**Tuning the density of CsSnBr3 (cubic perovskite) by varying the biaxial strain in the (111) plane**

Search over biaxial strain in the (111) plane for CsSnBr3 (cubic perovskite), target density 4.064 g/cm³ within 0.005 g/cm³, using PET-MAD-S 1.6 in UPET. Only -1.2, 0, +1.2 and +2.4 % are available as settings.

At 0 % the result is 4.130 g/cm³.

So far the value is too high. It is known that stretching a crystal usually lowers its density, so the next run uses +2.4 % and gives 4.063 g/cm³.

This is within tolerance, and the search ends after two runs.

An interpolation between runs puts exactly 4.064 g/cm³ at about +2.36 %.